### Tuning the band gap of AlBiO3 (R3m) by biaxial strain in the (0001) plane

We searched for the biaxial strain in the (0001) plane that brings the band gap of AlBiO3 (R3m) to 2.386 eV within 0.004 eV, calculating each setting with revTPSS in VASP. Calculations are available only at -2.4, -1.2, 0, +1.2 and +2.4 %, so the answer is limited to these settings.

A first calculation at +2.4 % yields 2.367 eV. With the first run at an extreme setting giving too low a value, there was only one way to go, and +1.2 % was run next, giving 2.383 eV. The target, 2.386 eV, is thus reached within the tolerance after two runs, and the search ends.